### Crystals of three elements with a given formation energy

The formation energy of 11 crystals of three elements is calculated one by one with LDA in GPAW until one comes to −0.60 eV/atom within 0.05 eV/atom.

For each candidate, the mean nearest-neighbour distance is known from earlier calculations:

| candidate | structure | mean nearest-neighbour distance (Å) |
|---|---|---|
| BeCdO2 | Pmn2_1 | 1.771 |
| Zn2CdSe3 | I-4m2 | 2.444 |
| GaAl3N4 | P3m1 | 1.892 |
| Ga2Ge2Se5 | P-3m1 | 2.599 |
| Hf3NbSe8 | C2/m | 2.567 |
| LuZnSn | half-Heusler | 2.742 |
| Zn5HgSe6 | P3m1 | 2.419 |
| VRuGe | P-6m2 | 2.501 |
| TaNb2P3 | P-6m2 | 2.507 |
| HfTaSi2 | P4/mmm | 2.576 |
| AlNi2Ag | Heusler | 2.514 |

Earlier results for crystals of three elements show that those with a larger mean nearest-neighbour distance mostly have a higher formation energy. This trend guides the choice of candidates, and it applies only to crystals of three elements.

A first calculation for AlNi2Ag yields −0.23 eV/atom. The result exceeds the target. Next is Zn5HgSe6, whose mean nearest-neighbour distance is smaller at 2.419 Å, and it gives −0.58 eV/atom. The value lies within the tolerance, so this crystal is the answer to the search.